Crystals that contain caesium: search for a given volume per atom

Among 11 crystals that contain caesium, we looked for a volume per atom of 37.847 Å³ to within 0.800 Å³, calculating one candidate at a time with PET-OMat-S in UPET.

The candidates and their already known mean atomic masses were as follows.

```
candidate	structure	mean atomic mass (u)
Cs2S3	Cmc2_1	72
CsTiCl3	P6_3/mmc	57
CsGeI3	P4/mbm	117
CsK3Ag2Bi2	Pm	110
CsZn4AsN2	P4/mmm	62
CsPbI3	cubic perovskite	144
Cs6AsP	P-6m2	113
Cs2TiPCl	P-6m2	76
CsRbPtCl6	F-43m	70
CsLuTeSe	Pmm2	129
Cs2BaZrS4	P-3m1	78
```

Earlier results had shown that, for crystals that contain caesium, the mean atomic mass and volume per atom mostly rise together, a higher mean atomic mass going with a larger volume per atom. This informed the choice.

The search began with Cs6AsP. Its volume per atom was 49.890 Å³. Too high. The next candidate, Cs2TiPCl, had a lower mean atomic mass of 76 u and came out at 38.038 Å³. That matched the target of 37.847 Å³, and no further crystals were checked.